The biaxial strain in its plane at which MgCl2 (single layer) reaches a target mean nearest-neighbour distance

I looked for the biaxial strain in its plane at which the mean nearest-neighbour distance of MgCl2 (single layer) reaches 2.494 Å, within 0.001 Å, by calculating it with HSE12s in VASP. Only -0.5, 0, +0.5 and +1 % can be used as settings.

A first run at 0 % results in 2.496 Å. The value so far is too high. Since stretching a crystal usually moves its atoms apart, I moved to -0.5 %, which gave 2.491 Å. No available setting meets the tolerance. The target of 2.494 Å lies between the results for -0.5 % and 0 %, which are neighbouring settings, but neither is close enough. The closer of the two is 0 %, with 2.496 Å. A straight line between the two results reaches the target at about -0.20 %.